# Screening of crystals that contain yttrium by volume per atom

The task is to find which of 16 crystals that contain yttrium has a volume per atom of 13.082 Å³, within 0.400 Å³. The volume per atom is calculated for one candidate at a time with PBE in VASP 6.6.1. The mean atomic mass of each candidate, known beforehand, is given in the table below.

| candidate | structure | mean atomic mass (u) |
|---|---|---|
| Y2AlBN4 | Cm | 34.0 |
| Y4VGa12 | Im-3m | 73.1 |
| YScAlN3 | C2/c | 33.8 |
| Y9ScIn2N12 | C2/m | 51.8 |
| Y2TaNbO8 | P-4m2 | 48.3 |
| La2Y2Bi3Sb | P4/mmm | 150.5 |
| YAl3N4 | Cm | 28.2 |
| YAlGe | Cmcm | 62.8 |
| YGa2BiO6 | R3 | 53.3 |
| Y3NbO7 | Cmmm | 42.9 |
| YMg2Ni9 | R-3m | 55.5 |
| YCr4Fe8 | I4/mmm | 57.2 |
| LaY3Al8 | I-42d | 51.8 |
| NdYV8B2 | P6/mmm | 55.2 |
| YAl7N8 | P3m1 | 24.4 |
| Y2Fe17C2 | C2/m | 54.8 |

Among crystals that contain yttrium, a higher mean atomic mass has in earlier results mostly gone with a larger volume per atom, and the selection is made accordingly.

1. The first calculation, for Y9ScIn2N12, yielded 14.191 Å³.
2. As the value is too high, the search moved to a lower mean atomic mass, choosing Y2TaNbO8 (48.3 u). The calculation gave 14.965 Å³.
3. The result for Y2TaNbO8 moved away from the target, contrary to the rule of thumb. The mean atomic mass is evidently not the sole factor. The search continues. As the value is too high, the search moved to a lower mean atomic mass, choosing Y3NbO7 (42.9 u). The calculation gave 13.650 Å³.
4. The result exceeds the target. The next candidate is therefore Y2AlBN4, whose mean atomic mass is lower at 34.0 u. Its result was 13.398 Å³.

This identifies the crystal in question, and no further candidates were examined.